Among 9 films with (11-20) faces, we look for an electron affinity of 3.4 eV, to within 0.1 eV, running LDA in SIESTA 5.4.2 for one candidate after another. Geometries come from an earlier relaxation with PBE. Listed below is the band gap for each candidate, taken from earlier calculations.

```
candidate        crystal structure             film  band gap (eV)
Si3C(11-20)                    R3m            3.4 Å           0.75
AlGa2As3(11-20)               P3m1           10.2 Å           0.83
CaIF(11-20)               P6_3/mmc            5.5 Å           4.12
SiGeSn2(11-20)                P3m1  4.3 Å, H-capped           2.21
ScAlN2(11-20)                 P3m1           10.0 Å           2.33
ScAlO3(11-20)                  R3c            5.1 Å           3.61
Al4C3(11-20)                  R-3m            5.0 Å           0.22
InSb(11-20)               wurtzite            4.7 Å           1.42
MgZnO2(11-20)                 R-3m            7.6 Å           0.86
```

The choice is guided by earlier results for films with (11-20) faces: where the band gap is larger, the electron affinity is mostly smaller.

A first calculation, for Si3C(11-20), returns 4.3 eV.

Too high. Turning to a larger band gap, the next candidate is SiGeSn2(11-20) (2.21 eV), which gives 3.2 eV.

Since the result falls short of the target, InSb(11-20) follows, with a smaller band gap of 1.42 eV, and yields 3.7 eV.

Search closed without a match. Based on the results so far and the rule guiding the search, the wanted crystal should have a band gap between 1.42 eV and 2.21 eV, but no untried candidate falls in that range. The closest result was that of SiGeSn2(11-20), at 3.2 eV.